**The thickness of a film with (010) faces at which AlAuS3 (Cc) reaches a target band gap**

At which thickness of a film with (010) faces does the band gap of AlAuS3 (Cc) come to 0.421 eV, within 0.040 eV? We determine this with PBEsol in Quantum ESPRESSO 7.5. Calculations are possible at 5.6, 11.3, 16.9 and 22.5 Å and at no intermediate or further settings.

The first run, at 5.6 Å, gives 1.139 eV.
A first result above the target at the outermost setting leaves only one direction open. The search therefore turns to 11.3 Å and finds 0.694 eV.
The last step goes the right way but not far enough, so we continue to 16.9 Å and obtain 0.424 eV.
With this value inside the tolerance, no further run is needed.